**The band gap of crystals that contain nitrogen: a targeted search**

Among 13 crystals that contain nitrogen, we seek one whose band gap equals 0.36 eV within 0.07 eV. The band gap is computed with LDA in Elk, for a single candidate per run. Before these calculations, all structures were relaxed with PBE. Before the search, the mean atomic mass of each candidate is available. The values are these:

```
candidate    structure  mean atomic mass (u)
YSc4GaN6          P2/m                    35
GaN        zinc blende                    42
YSc2N3           P-3m1                    37
MgTl2N2           R-3m                    92
Li2SnN2          P-3m1                    32
RuWN2             P3m1                    78
ScN           P6_3/mmc                    29
YGaN2            P-4m2                    47
B4PN3            P-43m                    15
Hf2WMoN4         P-6m2                    87
YSc4N5            Immm                    34
InN        zinc blende                    64
ScAlGaN3          P3m1                    31
```

Earlier results for crystals that contain nitrogen show that those with a higher mean atomic mass mostly have a smaller band gap. This guides the choice of the next candidate.

1. We begin with YSc4N5. Result: 0.00 eV.
2. The value falls short of the target. A candidate with a lower mean atomic mass is ScN (29 u), and its result is 0.33 eV.

Hence this crystal is the one we set out to find, and the search ends.